Which of 11 crystals that contain cadmium has a maximum zone-centre phonon frequency without LO shift of 859.03 cm⁻¹, within 20.00 cm⁻¹? Candidates are calculated one by one, using MACE-MPA-0+D3(BJ) in MACE 0.3.16. Previous calculations provide the mean nearest-neighbour distance for each candidate, as follows.

```
candidate          mean nearest-neighbour distance (Å)
ZnCdGeO4 (Pmma)                                  1.964
ZnCdSeS (P3m1)                                   2.416
CsCdAs3O6 (R3)                                   1.930
Ga4CdSb4S (R3m)                                  2.577
ZnCdSnO4 (Pmma)                                  2.045
MgZn2CdO4 (R3m)                                  2.002
MgCdSn2O4 (Pm)                                   2.090
MgCd3Se2S2 (Cmm2)                                2.520
TiCd2SiO6 (Fm-3m)                                1.965
Zn4CdTeSe4 (Imm2)                                2.501
Cs2CdS2O6 (R-3m)                                 1.922
```

Past results for crystals that contain cadmium suggest that a larger mean nearest-neighbour distance mostly means a lower maximum zone-centre phonon frequency without LO shift, and this is used to guide the search.

1. Starting with MgZn2CdO4, the maximum zone-centre phonon frequency without LO shift comes out at 596.70 cm⁻¹.
2. The value falls short of the target. We therefore moved to Cs2CdS2O6, whose mean nearest-neighbour distance is smaller at 1.922 Å, and obtained 847.01 cm⁻¹.

The result lies within tolerance of the target of 859.03 cm⁻¹, so the search closes with this crystal.